We look among 11 films with (010) faces for a density of states near the Fermi level of 0.70 states/eV per atom, within 0.02 states/eV per atom. The density of states near the Fermi level is computed for a single candidate at a time, using PBE in GPAW 26.7.0.

Earlier calculations supply one number per candidate: its mean nearest-neighbour distance. The table gives these numbers.

| candidate | crystal structure | film | mean nearest-neighbour distance (Å) |
|---|---|---|---|
| TaNbC2(010) | C2/m | 9.5 Å | 2.17 |
| TiAlAs(010) | Fdd2 | 6.7 Å | 2.62 |
| SiGe2Pb(010) | Pmn2_1 | 8.5 Å | 2.49 |
| TiSi(010) | Pnma | 7.3 Å | 2.46 |
| TaIrSi(010) | Pnma | 5.7 Å | 2.45 |
| NiGe(010) | Pmmn | 8.4 Å | 2.38 |
| TiCrO4(010) | Cmmm | 9.7 Å | 1.89 |
| CuSe2(010) | Pnnm | 15.6 Å | 2.43 |
| PdPtSi2(010) | – | 7 Å, Pd at the surface | 2.41 |
| W2Mo(010) | Cmmm | 4.8 Å | 2.68 |
| Te(010) | Pm-3m | 9.1 Å | 3.13 |

The choice follows a trend seen in earlier results for films with (010) faces. In these crystals, the density of states near the Fermi level mostly rises with the mean nearest-neighbour distance. A larger mean nearest-neighbour distance usually means a higher density of states near the Fermi level. TaIrSi(010) comes first. It gives 0.67 states/eV per atom. To bring the value up, we need a larger mean nearest-neighbour distance. TiSi(010) has 2.46 Å and gives 0.69 states/eV per atom. The result is within the tolerance of the target value. This crystal is the answer.